We have 12 point defects in crystals that contain zinc and want one whose defect formation energy is −3.090 eV, give or take 0.300 eV. The defect formation energy is calculated with Quantum ESPRESSO 7.5 at the LDA level, one crystal at a time. Here is the maximum shift of a host atom of each candidate, as found in earlier calculations.

| candidate | crystal structure | defect | max. shift of a host atom (Å) |
|---|---|---|---|
| Mg3Zn5O8 | Amm2 | O vacancy (site 5 of 5), cell of 31 atoms | 0.26 |
| Zn3CdO4 | P3m1 | Zn-on-Cd antisite, cell of 32 atoms | 0.24 |
| Zn4SeS3 | P3m1 | Zn vacancy (site 4 of 4), cell of 31 atoms | 0.15 |
| MgZn3Cd2O6 | P3m1 | Zn vacancy (site 1 of 3), cell of 35 atoms | 0.37 |
| ZnCd3S4 | Cm | Li interstitial, cell of 33 atoms | 0.14 |
| ZnCdO2 | P-4m2 | Zn interstitial, cell of 33 atoms | 0.21 |
| InGaZnO4 | R3m | O vacancy (next to 1 Ga and 3 In), cell of 27 atoms | 0.09 |
| Mg2ZnO3 | P-3m1 | Mg-on-Zn antisite, +1.2% biaxial strain in the (0001) plane, cell of 24 atoms | 0.02 |
| ZnS | zinc blende | S vacancy, cell of 31 atoms | 0.35 |
| MgZnO2 | R-3m | Mg-on-Zn antisite, cell of 28 atoms | 0.02 |
| MgZn4CdO6 | P3m1 | O vacancy (site 1 of 6), cell of 35 atoms | 0.32 |
| ScZnInO4 | R3m | O vacancy (next to 3 In and 1 Zn), cell of 27 atoms | 0.32 |

Earlier results for point defects in crystals that contain zinc show that those with a larger maximum shift of a host atom mostly have a higher defect formation energy. We use this to guide our choice.

First, the O vacancy in InGaZnO4: the calculation gives 4.930 eV.

We are above the target, so we go to the Mg-on-Zn antisite in Mg2ZnO3, whose maximum shift of a host atom is smaller at 0.02 Å. This gives −2.995 eV.

The result is near enough to −3.090 eV, and this crystal is the one we wanted.